The aim is to find the strain along [0001] under uniaxial stress at which the Fermi velocity of Co2Ir (CdI2 type) comes to 3.274 ×10⁵ m/s, within 0.009 ×10⁵ m/s, using PBE calculations in GPAW 26.7.0. Relaxation of the structures had been done with PBEsol in advance. Calculations can be carried out only at the following settings: -2.4, -1.2, 0, +1.2 and +2.4 %.

Starting at 0 %, the result is 3.204 ×10⁵ m/s.

The result lies below the target, but one run cannot tell which way to move. At -2.4 %, the second run gives 3.301 ×10⁵ m/s.

Next, a linear estimate through the last two runs gives about -1.7 %, so the run is made at -1.2 %, the nearest available. It gives 3.254 ×10⁵ m/s.

No setting meets the tolerance. The target of 3.274 ×10⁵ m/s lies between the results for -2.4 % and -1.2 %, which are neighbouring settings, but neither result is close enough. The closest is -1.2 %, with 3.254 ×10⁵ m/s. A straight line between the two results reaches the target at about -1.7 %.